Among 12 crystals that contain ruthenium, the aim was to find one with a formation energy of 0.54 eV/atom within 0.03 eV/atom. The formation energy was calculated for one candidate at a time with LDA in GPAW. The table below lists the mean atomic mass, known in advance for each candidate.

| candidate | structure | mean atomic mass (u) |
|---|---|---|
| AlRu | NiAs type | 64.0 |
| RuSi | CsCl type | 64.6 |
| AlAgRhRu | F-43m | 84.7 |
| TiTaAlRu | P4mm | 89.2 |
| Ta2NiRuSi2 | R-3m | 96.3 |
| NiRu7 | P4/mmm | 95.8 |
| VRuN | P4/nmm | 55.3 |
| ZrRu2MoN2 | P4mm | 69.6 |
| NbRuGe | P-6m2 | 88.9 |
| Sr2ZrRuO6 | P4/mbm | 46.4 |
| NbCoIrRu | Pmmm | 111.3 |
| Co2RuSi6 | P-3m1 | 43.0 |

For crystals that contain ruthenium, previous results indicated that a higher mean atomic mass was mostly accompanied by a higher formation energy. This trend was used to choose the next candidate.

A first calculation for AlAgRhRu yielded a formation energy of -0.04 eV/atom. The next candidate, NiRu7, was chosen for its higher mean atomic mass of 95.8 u, because the previous value was too low. It gave 0.52 eV/atom. This crystal was therefore the one sought, and the search ended.